Calculations with PBE in VASP 6.6.1 determine which biaxial strain in the (110) plane brings the minimum direct gap of Cs3Sb (Fm-3m) to 0.91 eV, within 0.01 eV. The available settings are restricted to 0, +0.8, +1.6 and +2.4 %.

The search starts at +2.4 %, which gives 0.80 eV. The first run used the outermost setting and gave a value that is too low. Only settings on one side remain, so the next run uses +0.8 %. It gives 0.91 eV. That lies within the tolerance, so no further run is needed. Total: two runs.